Among 10 crystals that contain barium, a crystal with a Debye temperature of 150.2 K, within 7.0 K, was sought. Candidates were calculated one after another using PET-MAD-S 1.6 in UPET. For each candidate, the mean atomic mass was known beforehand:

\begin{tabular}{lr}
\hline
candidate & mean atomic mass (u) \\
\hline
BaTiO3 (cubic perovskite) & 46.64 \\
BaBr2 (fluorite) & 99.05 \\
Cs3RbBa4I12 (Pm) & 127.82 \\
BaZn2TeC (P3m1) & 81.54 \\
BaSr3Si8 (R32) & 52.07 \\
BaF2 (fluorite) & 58.44 \\
BaBeS4 (P2\_1/c) & 45.76 \\
Ba2Ag2CS (P-6m2) & 89.08 \\
Ba4LiAuPt2As4 (Imm2) & 120.26 \\
BaCl2 (fluorite) & 69.41 \\
\hline
\end{tabular}

In earlier results for crystals that contain barium, a lower Debye temperature was mostly found where the mean atomic mass was higher. This trend guided the search.

BaBeS4 was calculated first and gave 297.4 K. To bring the value down toward the target, BaZn2TeC was taken next for its higher mean atomic mass of 81.54 u. The result was 251.4 K. Being too high, the value called for a crystal with a higher mean atomic mass. Ba2Ag2CS, at 89.08 u, was chosen and gave 163.8 K. The last two results, joined by a straight line, suggested a mean atomic mass of about 90.25 u. The next run was therefore for BaBr2, at 99.05 u, and gave 152.1 K. The search ended with BaBr2, which gave 152.1 K and met the target of 150.2 K.